Target: a minimum optical phonon frequency of 72.65 cm⁻¹ for PbF4 (I4/mmm), within 2.00 cm⁻¹. Variable: pressure. Method: PBE+D3(BJ) in VASP 6.6.1. Runs are possible only at the following settings: 0, 2, 4 and 8 GPa.

At 0 GPa, the first calculation yields 108.70 cm⁻¹. Because the starting setting lies at the edge of the range and its result is too high, the remaining settings all lie on one side. Of these, 2 GPa is run next and yields 100.36 cm⁻¹. A straight line through the two latest results gives about 8.6 GPa. The nearest setting that can be used is 8 GPa. It gives 71.42 cm⁻¹. This meets the target of 72.65 cm⁻¹ within the tolerance, and the search is complete after three runs.